Runs with PET-MAD-S 1.6 in UPET are used to find a crystal with a maximum zone-centre phonon frequency without LO shift of 652 cm⁻¹, within 20 cm⁻¹. There are 10 crystals of three elements to choose from, and they are calculated one at a time.

The candidates and their known mean atomic mass are listed below.

| candidate | structure | mean atomic mass (u) |
|---|---|---|
| In5Sb4As | R3m | 113.6 |
| ZrTiSi2 | Pmc2_1 | 48.8 |
| Nb2RuMo | P4/mmm | 95.7 |
| Co2BrN | P-4m2 | 52.9 |
| AlGa2As3 | P3m1 | 65.2 |
| BaCa2F6 | Immm | 36.8 |
| TiSiN | I-4m2 | 30.0 |
| CuAg2Br3 | P-3m1 | 86.5 |
| Cu2AgSn | Pm | 88.4 |
| ZnGeSe2 | R-3m | 74.0 |

Among crystals of three elements, a higher mean atomic mass mostly goes with a lower maximum zone-centre phonon frequency without LO shift. The search uses this to pick candidates.

A first calculation for CuAg2Br3 yields a maximum zone-centre phonon frequency without LO shift of 148 cm⁻¹.

Too low a value calls for a lower mean atomic mass. The next candidate is TiSiN, at 30.0 u. The result is 658 cm⁻¹.

This is within the tolerance. This crystal is the one sought.